The band gap is to be calculated with r2SCAN in the unnamed plane-wave code, one crystal at a time, until one of 12 crystals of space group Cm is found with a value of 3.5 eV, within 0.2 eV. The formation energy of each candidate is known from earlier calculations and is listed in the table below.

| candidate | formation energy (eV/atom) |
|---|---|
| BaZr2PbO6 | -3.147 |
| LuAlGa2O6 | -2.717 |
| La3LuO6 | -3.678 |
| AlIn3O6 | -2.053 |
| Na3Y3Se5S | -2.029 |
| Al3In5As4P4 | -0.473 |
| In4SbP2N | -0.141 |
| Zr3HfSi8 | -0.638 |
| TaNbAl2O8 | -2.904 |
| TiRuW2O8 | -2.118 |
| Al2GaBSb2As2 | -0.163 |
| HfTi | 0.041 |

Earlier results for crystals of space group Cm show that those with a higher formation energy mostly have a smaller band gap. This guides the choice of the next candidate.

Candidate 1 is Al2GaBSb2As2, giving 0.5 eV. The result lies below the target, which points to a lower formation energy. The next candidate is LuAlGa2O6, with -2.717 eV/atom, and it gives 3.1 eV. The straight line through the two latest results reaches the target at a formation energy near -3.110 eV/atom, so BaZr2PbO6, at -3.147 eV/atom the nearest remaining choice, is calculated next. It gives 4.0 eV. A straight line through the last two results puts the target at a formation energy of about -2.908 eV/atom. Of the remaining candidates, TaNbAl2O8 comes nearest (-2.904 eV/atom), and it gives 3.5 eV. The result matches the target of 3.5 eV within the tolerance, and this crystal is the one sought. The search ends after four runs.